**Finding the strain along [100] under uniaxial stress that gives Sr2HfO4 (I4/mmm) a target uniaxial stress**

For Sr2HfO4 (I4/mmm), I searched for the strain along [100] under uniaxial stress that brings the uniaxial stress to -2.910 GPa ± 0.500 GPa. All runs used PET-OMAD-S in UPET. My runs are restricted to a fixed set of settings, namely -2, -1, +1 and +2 %.

I began with a run at +2 %, which gave 4.510 GPa.

So far the result is too high. It is known that more stretching needs more tensile stress. On that basis I continued with -1 %, which gave -2.692 GPa.

With -2.692 GPa at -1 %, the target of -2.910 GPa is met after two runs.